# Matching a target maximum zone-centre phonon frequency without LO shift within a set of crystals of two elements

We sought, among 11 crystals of two elements, one with a maximum zone-centre phonon frequency without LO shift of 95.0 cm⁻¹, within 8.0 cm⁻¹. The maximum zone-centre phonon frequency without LO shift was calculated for one candidate at a time, using PBEsol in VASP.

Earlier calculations provide the mean nearest-neighbour distance for every candidate, as given below.

```
candidate     structure  mean nearest-neighbour distance (Å)
CuAu2            I4/mmm                                2.661
V3Pd2            I4/mmm                                2.548
TiBi          rock salt                                2.841
CoCu3              Cmmm                                2.445
In2Bi      antifluorite                                3.190
TiCu2            P6/mmm                                2.454
CsO               P-62m                                2.187
ZnSe             P6_3mc                                2.440
Nb2Mo             P-3m1                                2.763
LaAu               Cmcm                                3.104
GeSn2          fluorite                                2.972
```

For crystals of two elements, earlier results indicate that the maximum zone-centre phonon frequency without LO shift is mostly lower where the mean nearest-neighbour distance is larger. This served as a guide in the search. With GeSn2 as the first candidate, the maximum zone-centre phonon frequency without LO shift is 125.1 cm⁻¹. Being too high, the value calls for a larger mean nearest-neighbour distance. For LaAu, with 3.104 Å, the result is 122.2 cm⁻¹. With the value above the target, we turned to In2Bi, whose mean nearest-neighbour distance is larger at 3.190 Å, giving 91.1 cm⁻¹. Since its value matches the target of 95.0 cm⁻¹ within the tolerance, this crystal is the one that was looked for.